In this example, the question is at which biaxial strain in the (001) plane the volume per atom of BaAg2GeS4 (I-42m) reaches 22.99 Å³, within 0.02 Å³. To answer it, we run calculations with PBEsol in VASP 6.6.1. Keep in mind that runs can only be done at the following settings: 0, +1, +2 and +3 %.

As a first run, we take 0 %. This gives 22.73 Å³. So far the value is too low. Since stretching a crystal usually gives it more volume, the next setting should lie on the side this points to, so we try +2 %. It gives 22.99 Å³. We are now within the tolerance, which ends the search after two runs.